Matching a target minimum direct gap within crystals of space group R3m that contain sulfur

Among 12 crystals of space group R3m that contain sulfur, I look for one whose minimum direct gap is 1.5 eV within 0.1 eV. Each candidate gets its own HSE06@PBE calculation in GPAW. Before these calculations, I relaxed the crystal structures with PBEsol.

For every candidate, the mean atomic mass is known in advance and given below.

```
candidate    mean atomic mass (u)
LiInS2                      46.47
ZnSnSeS                     73.78
SnPbTeS                    121.39
Bi3AsS3                    114.01
MgAlGa3CdS8                 44.95
ZnPbS2                      84.17
BaMgSO                      52.42
CaZnSeS                     54.12
MgCdS2                      50.21
ZnBeS2                      34.63
ZnHgSeS                     94.25
Pt4TeS7                     94.36
```

For crystals of space group R3m that contain sulfur, earlier results link a higher mean atomic mass to a lower value of minimum direct gap in most cases. I pick candidates with this in mind. I start with SnPbTeS, which gives 0.2 eV. Below the target. A crystal with a lower mean atomic mass comes next, ZnPbS2 with 84.17 u, giving 2.3 eV. A linear estimate from the last two results gives a mean atomic mass of roughly 98.35 u. The closest remaining candidate is Pt4TeS7 (94.36 u), which yields 1.5 eV. This is the crystal I was looking for, so the search ends here.